# Searching crystals of space group Pm that contain sulfur for a wanted formation energy

This entry follows a search through 11 crystals of space group Pm that contain sulfur for a formation energy of −1.18 eV/atom, within 0.02 eV/atom. Each candidate is calculated in turn with LDA, using CP2K 2026.2. The table below lists the mean nearest-neighbour distance of each candidate, as found in earlier calculations.

| candidate | mean nearest-neighbour distance (Å) |
|---|---|
| Ga8Se7S | 2.4107 |
| Ge6Te2Se3S | 2.6582 |
| Ga4Te2SeS | 2.4429 |
| Hg4Te2SeS | 2.6229 |
| Mo4Te2SeS5 | 2.4488 |
| Zn2CdHgSe3S | 2.4364 |
| CdCoSb2S2 | 2.3957 |
| In4SeS3 | 2.5301 |
| TiMoS4 | 2.3787 |
| Zn2CdHgSeS3 | 2.3825 |
| Cd2Hg8TeSeS8 | 2.5359 |

Among crystals of space group Pm that contain sulfur, a larger mean nearest-neighbour distance has mostly gone with a higher formation energy in earlier results, and the search uses that as a guide.

We start with CdCoSb2S2, which gives −0.28 eV/atom.

Since that is too high, we pick TiMoS4, whose mean nearest-neighbour distance is smaller at 2.3787 Å. Its result is −1.19 eV/atom.

That matches the target of −1.18 eV/atom, so the search ends here.